We want to find the biaxial strain in the (0001) plane at which ScCu3Se3 (R-3) has a density of 6.162 g/cm³, to within 0.020 g/cm³, using PET-OMAD-S calculations in UPET 0.3.1. Calculations are available only at the following settings: -1.5, 0, +1.5 and +3 %.

Starting at +3 %, the result is 6.048 g/cm³. With the result too low, we can rely on a simple physical fact: stretching a crystal usually lowers its density. The setting that this suggests next is 0 %, and it gives 6.301 g/cm³.

Following a straight line through the previous two results leads to about +1.6 %, so the next run is at +1.5 %. It gives 6.174 g/cm³. This is within the tolerance, so +1.5 %, with 6.174 g/cm³, answers the question after three runs.